The aim is to locate the share of Ni replaced by Pt for which the lattice parameter c of Ni (hcp) comes to 4.043 Å within 0.002 Å, using PBEsol in VASP 6.6.1. The choice is restricted to 0, 2.78, 4.17 and 6.25 %, since those are the only settings at which runs can be made.

The search begins at 0 %, which gives 4.020 Å.
The first run used the setting at the very end of the range, and its result was too low, so the search continued with the settings on the only side left, beginning with 2.78 %. It gave 4.035 Å.
A linear estimate from the last two results points to roughly 4.3 %. Running at 4.17 %, the nearest setting to that, gives 4.047 Å.
Since 2.78 % and 4.17 % are neighbours and their results fall on either side of 4.043 Å, there is no setting left between them to try. Neither is within the tolerance, so the best we can report is 4.17 % with 4.047 Å, along with a linear estimate of about 3.7 % for where the target would be reached.